## Finding the right strain along [0001] under uniaxial stress for a chosen minimum direct gap in K3Au3Sb2 (R-3m)

We look for the strain along [0001] under uniaxial stress that gives K3Au3Sb2 (R-3m) a minimum direct gap of 1.637 eV, within 0.006 eV. Each run is an HSE06@PBE calculation in GPAW. The crystal structures were relaxed beforehand with a different method, PBE. Runs were possible at a fixed set of settings only. These were -1.5, -0.75, 0, +0.75 and +1.5 %.

We start at 0 %. The result is 1.583 eV. This falls short of the target. A single run cannot show the trend, so we test +1.5 %. It gives 1.640 eV. This is close enough to the target of 1.637 eV. The search stops after two runs. Exactly 1.637 eV would lie near +1.421 %, if we interpolate between the runs.